On the biaxial strain in the (0001) plane required for a given minimum direct gap of AlGa3InP5 (R3m)

For AlGa3InP5 (R3m), the biaxial strain in the (0001) plane is sought at which the minimum direct gap equals 1.030 eV within a tolerance of 0.010 eV. The calculations are done with PBEsol in the unnamed plane-wave code. Only the settings 0, +0.75, +1.5 and +2.25 % are available for the runs.

The first run, at 0 %, gives 1.175 eV. The first run, at the extreme setting, gave a value that was too high, which leaves only one direction open. The run at +0.75 % comes next and yields 1.104 eV. A straight line through the last two runs reaches the target at about +1.53 %. The nearest available setting is +1.5 %, which gives 1.031 eV. The target is thus met within the tolerance, and the search concludes after three runs.